Determination of the biaxial strain in the (001) plane that sets the volume per atom of NbFePb2O6 (P4/mmm)

Target: a volume per atom of 12.77 Å³ for NbFePb2O6 (P4/mmm), within 0.03 Å³. Variable: biaxial strain in the (001) plane. Method: PBE in VASP. The settings at which a run can be performed are -2.4, -1.2, 0, +1.2 and +2.4 %, and no intermediate values are available.

Starting point: 0 %, with a result of 13.04 Å³. The current value is too high. Since stretching a crystal usually gives it more volume, the next run moves to -1.2 %, which gives 12.90 Å³.

The last two runs define a straight line that meets the target at about -2.3 %. At -2.4 %, the nearest setting available, the result is 12.78 Å³. That lies within the tolerance, so no further run is needed. Total: three runs.